At which biaxial strain in the (0001) plane does the volume per atom of SiC (wurtzite) come to 10.32 Å³, within 0.02 Å³? This is answered with LDA in ABINIT. The available runs are limited to -1, -0.5, 0, +0.5 and +1 %.

At 0 %, the first run gives 10.12 Å³. So far the value is too low. It is known that stretching a crystal usually gives it more volume. The search therefore moves to +1 %, which gives 10.31 Å³. The result is close enough to the target. The search took two runs.